A search among crystals that contain gallium for a given mean nearest-neighbour distance

Among 13 crystals that contain gallium, one with a mean nearest-neighbour distance of 2.075 Å, within 0.020 Å, is sought. Candidates are calculated one at a time with MACE-MPA-0 in MACE.

Already known for each candidate is the mean atomic mass, listed as follows.

\begin{tabular}{lrr}
\hline
candidate & structure & mean atomic mass (u) \\
\hline
GaAlN2 & F-43m & 31.18 \\
SrYGaO4 & I4mm & 44.32 \\
Al2GaInSe6 & Cm & 71.23 \\
Al6GaAs6P & R3m & 50.87 \\
ScAlGaInS6 & R3 & 44.88 \\
AlGaRu2 & P4/mmm & 74.71 \\
GaFeO3 & R32 & 34.71 \\
BaHfGa2O6 & P4/mmm & 55.13 \\
Ga3TlS4 & I422 & 67.72 \\
Ga6AsP5 & P3m1 & 54.01 \\
Ga4InN5 & I-4 & 46.37 \\
Al3Ga4InAs8 & R3m & 67.13 \\
GaIn3As4 & Amm2 & 89.23 \\
\hline
\end{tabular}

Earlier results for crystals that contain gallium show that those with a higher mean atomic mass mostly have a larger mean nearest-neighbour distance. The choice of candidate follows this rule.

The search starts with Ga3TlS4, which gives 2.527 Å.

Too high. Moving to a lower mean atomic mass, the next candidate is GaFeO3 (34.71 u), which gives 1.982 Å.

A straight line through the two latest results suggests a mean atomic mass near 40.34 u. The remaining crystal closest to it is SrYGaO4 (44.32 u), with a result of 2.083 Å.

This crystal is therefore the one sought, found after three runs.